### Search over pressure for a given change in volume per atom of B5As3N2 (Imm2)

The question is which pressure brings the change in volume per atom of B5As3N2 (Imm2) to -5.8 %, with a tolerance of 0.3 %. It is answered with PBE calculations in VASP 6.6.1. The available settings are limited to 4, 8, 12 and 16 GPa.

Starting at 4 GPa, the result is -2.1 %.

The first run used the setting at one end of the range. Its value was too high. Only settings on one side are left, so 12 GPa is next. It gives -5.8 %. This run is within the tolerance. No further settings are tried.